Target band gap in crystals of three elements

Using WC in GPAW 26.7.0, the band gap is calculated for candidates from 13 crystals of three elements in turn until one lies within 0.20 eV of 3.37 eV. Before the present calculations, each structure was relaxed with PBEsol. For each candidate, the mean atomic mass is available in advance:

```
candidate         structure  mean atomic mass (u)
FeCo2Pt              P4/mmm                  92.2
Si3SnO8                 R3m                  27.6
Al2AsN                P-4m2                  35.7
GeSe4C                 C2/m                  66.8
Mn2AlAu                Pmmm                  83.5
Al4GaSb5               Imm2                  78.6
InCuSe2               I-42d                  84.1
Si5GeN8                  Pm                  23.2
GaIn2As3               Imm2                  87.4
Ga2RhRu             Heusler                  85.9
LaAlO3     cubic perovskite                  42.8
ZrHf3S8               I-42m                  73.6
BPO4                    I-4                  17.6
```

The candidates are crystals of three elements. For such crystals of three elements, earlier results link a higher mean atomic mass with a smaller band gap in most cases. The choice relies on this link.

The first calculation, for FeCo2Pt, yields a band gap of 0.00 eV. The value falls short of the target, so the search moves to a lower mean atomic mass. LaAlO3, at 42.8 u, gives 3.45 eV. The value falls inside the tolerance. This is the crystal the search was for.